The goal: among 11 films that contain strontium, find a band gap of 0.75 eV. Within 0.10 eV is fine. The band gap comes from r2SCAN+D3(BJ), run in the unnamed code, candidate by candidate. First, the mean nearest-neighbour distance of each candidate. These come from earlier calculations.

```json
[
  {"candidate": "SrCaSbI(110)", "crystal structure": "P4/mmm", "film": "13.2 Å", "mean nearest-neighbour distance (Å)": 3.18},
  {"candidate": "Sr2Cu3O5(100)", "crystal structure": "Cmmm", "film": "3.9 Å", "mean nearest-neighbour distance (Å)": 1.98},
  {"candidate": "Sr2N(11-20)", "crystal structure": "R-3m", "film": "3.8 Å", "mean nearest-neighbour distance (Å)": 2.35},
  {"candidate": "SrSi2(001)", "crystal structure": "P4_132", "film": "9.8 Å", "mean nearest-neighbour distance (Å)": 2.63},
  {"candidate": "Sr2SnO4(110)", "crystal structure": "Cmce", "film": "5.2 Å", "mean nearest-neighbour distance (Å)": 2.12},
  {"candidate": "SrAgBiSe3(010)", "crystal structure": "P2_1/m", "film": "8.4 Å", "mean nearest-neighbour distance (Å)": 2.72},
  {"candidate": "RbSrCO3F(11-20)", "crystal structure": "P-6m2", "film": "5.3 Å", "mean nearest-neighbour distance (Å)": 1.84},
  {"candidate": "SrCaO4(100)", "crystal structure": "I422", "film": "12.1 Å", "mean nearest-neighbour distance (Å)": 1.82},
  {"candidate": "SrO2(100)", "crystal structure": "Cmcm", "film": "5.2 Å", "mean nearest-neighbour distance (Å)": 1.82},
  {"candidate": "Sr2HfSnO6(100)", "crystal structure": "I4/m", "film": "8.5 Å", "mean nearest-neighbour distance (Å)": 2.10},
  {"candidate": "Sr5TeSe4(001)", "crystal structure": "I4/m", "film": "9.4 Å", "mean nearest-neighbour distance (Å)": 3.10}
]
```

We look at earlier results for films that contain strontium. Those with a larger mean nearest-neighbour distance mostly show a smaller band gap. So we choose with that in mind.

For RbSrCO3F(11-20), the band gap is 4.23 eV. That's our starting point. Too high. So next we want a larger mean nearest-neighbour distance. That's Sr5TeSe4(001), at 3.10 Å. It gives 2.63 eV. That's above the target. We go for a larger mean nearest-neighbour distance: SrCaSbI(110), with 3.18 Å. Result: 0.71 eV. This crystal fits. The search ends here.